The question is which of 9 bromine-doped crystals has a substitution energy of -2.2 eV, within 0.1 eV. The substitution energy is calculated with LDA in CP2K 2026.2, one candidate at a time.

The table below lists the candidates together with their distance to the site's neighbours, taken from earlier calculations.

```
candidate	crystal structure	defect	mean distance to neighbours (Å)
CdZnS2	P3m1	Br-doped, cell of 36 atoms	2.7196
Sn2TeSeS2	P3m1	Br-doped, −2% biaxial strain in the (0001) plane, cell of 24 atoms	2.9030
ZnSnP2	I-42d	Br-doped, cell of 32 atoms	2.7447
ZrMo3Te8	Pm	Br-doped, cell of 24 atoms	2.7624
LaTe3	–	Br-doped, sheet, cell of 32 atoms	3.1278
MoTeSe	P-6m2	Br-doped, cell of 24 atoms	2.6343
ZnS	P6_3mc	Br-doped, cell of 32 atoms	2.5980
Sn3Te2Se	P-3m1	Br-doped, cell of 24 atoms	3.1091
TiMo3Te5Se3	P3m1	Br-doped, cell of 36 atoms	2.6256
```

Earlier results for bromine-doped crystals show that those with a larger distance to the site's neighbours mostly have a lower substitution energy, and this trend guided the choice.

The search begins with Br-doped ZnSnP2, which gives 0.8 eV. The value being too high, the search turns to Br-doped LaTe3, which has a larger distance to the site's neighbours (3.1278 Å). Its calculated value is -2.2 eV. The target is reached by Br-doped LaTe3, whose value is -2.2 eV.